### Reaching a target in-plane stress in Ag3Sn (Pmmn) through the biaxial strain in the (100) plane

To find the biaxial strain in the (100) plane at which Ag3Sn (Pmmn) has an in-plane stress of -1.1 GPa (within 0.2 GPa), I ran r2SCAN calculations in the unnamed plane-wave code. Only -2, -1, +1 and +2 % are available as settings for the runs.

The first run is at +1 % and gives 1.1 GPa.

So far the value is too high. The next setting follows from the fact that more stretching needs more tensile stress, which points to -1 %. Its result is -1.2 GPa.

That result is within the tolerance of the target, which ends the search.